Crystals of two elements with a chosen mean nearest-neighbour distance

This entry searches 10 crystals of two elements for one with a mean nearest-neighbour distance of 1.445 Å, within 0.030 Å. Each candidate is calculated in turn with LDA in Quantum ESPRESSO 7.5.

Each candidate's mean atomic mass is already available, as listed here.

```
candidate   structure  mean atomic mass (u)
RhIr           P4/mmm                147.56
ScSb        rock salt                 83.36
YS          rock salt                 60.48
TiAs        NiAs type                 61.39
ScCu2          I4/mmm                 57.35
FeNi3      Cu3Au type                 57.98
SnO2           P3_221                 50.24
TiTc        CsCl type                 72.43
IrPb        NiAs type                199.71
BN           P6_3/mmc                 12.41
```

For crystals of two elements, earlier results point to a simple pattern: the mean atomic mass and the mean nearest-neighbour distance tend to rise together. A higher mean atomic mass mostly means a larger mean nearest-neighbour distance, and the choice follows from that.

A first calculation for RhIr yields a mean nearest-neighbour distance of 2.674 Å.

Since the result is above the target, a crystal with a lower mean atomic mass comes next. SnO2, at 50.24 u, gives 1.945 Å.

That is too high, so the next candidate has a lower mean atomic mass: BN, with 12.41 u. It gives 1.436 Å.

That is close enough to 1.445 Å, which makes this the crystal the search was after.